This workflow searches 12 crystals of two elements for an elastic constant C44 of 19.54 GPa, accepting results within 2.00 GPa. Each candidate is calculated in turn with PET-MAD-S 1.6+D3(BJ) in UPET 0.3.1.

The volume per atom of each candidate is known from earlier calculations and is listed below.

\begin{tabular}{lr}
\hline
candidate & volume per atom (Å³) \\
\hline
AlAs (wurtzite) & 22.614 \\
InN (wurtzite) & 15.401 \\
AlP (zinc blende) & 20.238 \\
MoS2 (R3m) & 17.817 \\
InSb (wurtzite) & 34.390 \\
ZrSe2 (CdI2 type) & 25.384 \\
ZnTe (wurtzite) & 27.968 \\
InAs (wurtzite) & 27.991 \\
HfO2 (Pa-3) & 11.365 \\
AuI (P4\_2/ncm) & 31.598 \\
InP (wurtzite) & 25.354 \\
AuCl (P4\_2/ncm) & 24.746 \\
\hline
\end{tabular}

In earlier results for crystals of two elements, crystals whose volume per atom is larger mostly have an elastic constant C44 that is lower. This trend steers the search.

1. The first candidate is InN, with a calculated elastic constant C44 of 48.25 GPa.
2. Too high. The next choice is AlAs, whose volume per atom of 22.614 Å³ is larger, and it yields 31.72 GPa.
3. The last two results, joined by a straight line, indicate a volume per atom of around 27.929 Å³. The closest candidate still available is ZnTe (27.968 Å³). Its result is 20.02 GPa.

With this result inside the tolerance, the crystal sought has been found.